To find the biaxial strain in the (10-10) plane at which the minimum direct gap of Cu3TeS3Cl (R3m) comes to 0.85 eV, give or take 0.01 eV, I did a series of PBE+D3(BJ) runs in GPAW 26.7.0. Before these calculations, the structures had been relaxed with PBE. The only settings available for runs are -2.4, -1.6, -0.8 and 0 %.

I began with −1.6 % and got 0.79 eV. Since the result is too low and I could not yet tell which way to move, I tried −0.8 %: 0.84 eV. The target of 0.85 eV is met within the tolerance, and the search stops.